This search looks among 10 crystals of two elements for a mean nearest-neighbour distance of 2.453 Å, within 0.040 Å, calculating one candidate at a time with SevenNet-0 in SevenNet.

The mean atomic mass of each candidate is already known and is listed below.

```
candidate     structure  mean atomic mass (u)
TiCr2          P6_3/mmc                 50.62
FeNi               Fmmm                 57.27
Pt3Ge2             Cmcm                146.10
MoSi2            I4/mmm                 50.71
LaSm          CsCl type                144.63
Ni3N             P6_322                 47.52
CaPd          CsCl type                 73.25
ZrN           rock salt                 52.62
V2Co       antifluorite                 53.61
NbN               P-62m                 53.46
```

Earlier results for crystals of two elements show that those with a higher mean atomic mass mostly have a larger mean nearest-neighbour distance, and this guides the choice. V2Co is the first candidate. Its mean nearest-neighbour distance is 2.400 Å. Since the result is too low, CaPd is chosen for its higher mean atomic mass (73.25 u). It gives 3.060 Å. Too high. Next comes FeNi, whose mean atomic mass is lower at 57.27 u, and it gives 2.468 Å. This matches the target of 2.453 Å within the tolerance, and after three runs the crystal sought has been found.